# Locating the biaxial strain in the (100) plane at which GaNi5P (P4/mmm) reaches a set strain normal to the plane

For GaNi5P (P4/mmm), we look for the biaxial strain in the (100) plane at which the strain normal to the plane equals 1.571 % to within 0.200 %. Each run uses LDA in CP2K 2026.2. Runs are possible only at -1.6, -0.8, +0.8 and +1.6 %, so the answer is limited to these settings.

At +0.8 %, the first result is -0.837 %. Setting -1.6 % is tried next and gives 1.651 %. The choice follows from the last result being too low, since a crystal that is stretched in a plane usually gets thinner across it.

With this, the target is met and the search is complete. By interpolation, the setting for exactly 1.571 % lies near -1.523 %.